To find the pressure at which Tl3AsS3 (R3m) has a density of 7.5 g/cm³ (within 0.1 g/cm³), I did a series of PBE runs with CP2K. The calculations can only be run at 0, 2, 4 and 6 GPa.

The first run, at 6 GPa, gave 7.8 g/cm³. Because pressure raises the density, a value that is too high tells you which side of the range to search. I therefore went to 2 GPa and got 7.0 g/cm³. Going by a straight line through the two most recent runs, the target should lie near 4.5 GPa. I used the nearest available setting, 4 GPa, which gave 7.5 g/cm³. That falls within the tolerance, so no further runs were needed.

The table below gathers all of those runs, in the order they were made.

```
pressure (GPa),density (g/cm³)
6,7.8
2,7.0
4,7.5
```